We want to find, among 10 crystals of three elements, a crystal with a density of 9.4 g/cm³, allowing 0.2 g/cm³ either way. The density is calculated one candidate after another with MS2 in VASP 6.6.1.

For each candidate we already know the mean atomic mass, as shown in the following table.

| candidate | mean atomic mass (u) |
|---|---|
| HgPbTe2 (P4/mmm) | 166 |
| AlBP2 (R3m) | 25 |
| AlInP2 (R3m) | 51 |
| LaLuO3 (R-3c) | 72 |
| CaTiO3 (Amm2) | 27 |
| GaAlSb2 (P-4m2) | 85 |
| TiNbRu2 (P4/mmm) | 86 |
| Lu3Ga5Ni (P-62m) | 104 |
| AlIn3N4 (Pc) | 53 |
| CdPbSe2 (P4/mmm) | 119 |

Earlier results for crystals of three elements show that those with a higher mean atomic mass mostly have a higher density, and we use this to guide the choice among the candidates. For LaLuO3, our first candidate, the result is 8.2 g/cm³. This is too low, so we turn to a crystal with a higher mean atomic mass: TiNbRu2, whose mean atomic mass is 86 u. It gives 9.5 g/cm³. We have therefore found the crystal we were looking for, after two runs in total.